Exercise: at which strain along [001] under uniaxial stress does the mean nearest-neighbour distance of Zr2NbN3 (I4/mmm) reach 2.244 Å, within 0.001 Å? Calculations with SevenNet-0 in SevenNet 0.13.0 answer this. Runs are possible only at 0, +0.5, +1 and +1.5 %.

Run 1, at +1.5 %, gives 2.252 Å. The value is too high. We know that stretching a crystal usually moves its atoms apart, so +1 % is the setting to try, and it yields 2.248 Å.

The last two runs, joined by a straight line, meet the target at about +0.50 %. At +0.5 %, the nearest setting, the result is 2.244 Å. This is within the tolerance, and the search stops here, after three runs.